The workflow calculates the band gap of 13 crystals of space group Pmn2_1 that contain oxygen, one at a time. It stops when a result lies within 0.200 eV of 3.177 eV. The calculations use LAK in VASP. Structure relaxation was done in a separate step with r2SCAN. The search uses the known mean atomic mass of each candidate, given below.

| candidate | mean atomic mass (u) |
|---|---|
| Cs3KP2O6F2 | 45.3 |
| TaNbO4 | 56.3 |
| AlHO2 | 15.0 |
| GaHO2 | 25.7 |
| InHO2 | 37.0 |
| WSnO5 | 54.6 |
| TiNbO4 | 34.1 |
| YSc3O6 | 32.0 |
| HfWO5 | 63.2 |
| TiWO4 | 49.3 |
| VWO5 | 45.0 |
| TiWO5 | 44.5 |
| CdSeO4 | 42.6 |

Earlier results cover crystals of space group Pmn2_1 that contain oxygen. They show that a higher mean atomic mass mostly comes with a smaller band gap. The workflow uses this to pick candidates.

The first calculation is for WSnO5. The band gap is 1.314 eV. Since the value is too low, the next crystal needs a lower mean atomic mass. TiWO5 has a mean atomic mass of 44.5 u. Its calculated value is 1.240 eV. TiWO5 breaks the expected tendency. Its result is further from the target than before. The mean atomic mass is therefore not the only factor. Since the value is too low, the next crystal needs a lower mean atomic mass. TiNbO4 has a mean atomic mass of 34.1 u. Its calculated value is 0.000 eV. The result for TiNbO4 moved away from the target, against the rule of thumb. So the mean atomic mass is not all that counts. The search continues. Since the value is too low, the next crystal needs a lower mean atomic mass. AlHO2 has a mean atomic mass of 15.0 u. Its calculated value is 7.258 eV. Fitting a straight line to the last two results gives a mean atomic mass of about 25.7 u. Of the candidates left, GaHO2 is closest, with 25.7 u. It yields 4.384 eV. A linear estimate from the last two results points to a mean atomic mass of about 30.2 u. The closest remaining candidate is YSc3O6, with 32.0 u. Its result is 3.270 eV. Its result matches the target of 3.177 eV within the tolerance. This crystal is the one sought.